At which biaxial strain in the (001) plane does the quasiparticle mass enhancement of RuO2 (rutile) reach 1.63, within 0.01? This is determined here through PBEsol+DMFT calculations in w2dynamics. All calculations start from geometries previously relaxed with r2SCAN. DMFT describes the paramagnet at 600 K. Calculations are available only at the following settings: -2.25, -1.5, -0.75 and 0 %.

Starting at 0 %, the value obtained is 1.69.

An extreme setting was used for the first run, and the resulting value exceeded the target. The remaining settings all lie on one side of it. Of these, -0.75 % came next and gave 1.63. The target is thereby reached within the tolerance, which ends the search after a total of two runs.